## Finding the strain along [11-20] under uniaxial stress that gives NaLi2H3 (P-3m1) a chosen volume per atom

Which strain along [11-20] under uniaxial stress gives NaLi2H3 (P-3m1) a volume per atom of 9.675 Å³, within 0.010 Å³? We find out by calculation with PBEsol in Quantum ESPRESSO. Runs are available only at -2, -1, 0, +1 and +2 %.

First run: at +2 %, the result is 9.963 Å³. At this point the value is too high. A known fact helps here: stretching a crystal usually gives it more volume. It points the search toward 0 %. The value for 0 % is 9.817 Å³. Fitting a straight line to the last two runs gives about -1.9 %. So the next run is at -2 %. It gives 9.672 Å³. This meets the target within the tolerance. The search took three runs.